On the biaxial strain in the (0001) plane required for a prescribed density of CdHgSeS (R3m)

We determine the biaxial strain in the (0001) plane at which the density of CdHgSeS (R3m) reaches 6.68 g/cm³ to within 0.02 g/cm³, using PBEsol calculations performed with GPAW. The available runs are restricted to settings of -4.5, -3, -1.5 and 0 %.

A first calculation is made at 0 %, giving 6.57 g/cm³.

The value obtained so far is too low. Since stretching a crystal usually lowers its density, the next run used -3 %, which gave 6.80 g/cm³.

A linear estimate based on the last two runs places the target near -1.4 %. The closest available setting is -1.5 %, which yields 6.68 g/cm³.

The value thus meets the target of 6.68 g/cm³ within the stated tolerance, and the search ends here after three runs.